Biaxial strain in the (0001) plane as a control parameter for the mean nearest-neighbour distance of SiSn2C (R3m)

The aim here is to find the biaxial strain in the (0001) plane at which the mean nearest-neighbour distance of SiSn2C (R3m) equals 2.1682 Å to within 0.0008 Å. The calculations use PBE as implemented in GPAW. Calculations are available only at -1, -0.5, 0, +0.5 and +1 %.

The first run, at 0 %, gives 2.1720 Å. It is known that stretching a crystal usually moves its atoms apart. Given a result that is too high, the search continued with −1 %, which gave 2.1645 Å. From a linear estimate through the last two points, the target lies at about −0.51 %. The next run therefore uses −0.5 % and gives 2.1682 Å. This meets the target 2.1682 Å within the tolerance, and no further run is needed.